Using GPAW 26.7.0 and PBE, we look for the thickness of a film with (10-10) faces at which the calculated ionisation energy of BN (wurtzite) equals 6.419 eV, allowing a deviation of 0.008 eV. The structures entering these calculations come from an earlier relaxation with PBEsol. For this task, the runs have been set up at 6.6, 8.8, 11 and 13.2 Å and at no other settings.

Our first run is at 8.8 Å, and it comes out at 6.342 eV. The value lies below the target. Since one run does not show the direction, we try 13.2 Å next, which gives 6.441 eV. With the target enclosed by the runs at 8.8 Å and 13.2 Å, a setting between the two, 11 Å, is the natural next step. It yields 6.421 eV. This is close enough to 6.419 eV, so the answer is 11 Å, where we obtain 6.421 eV. The search took three runs.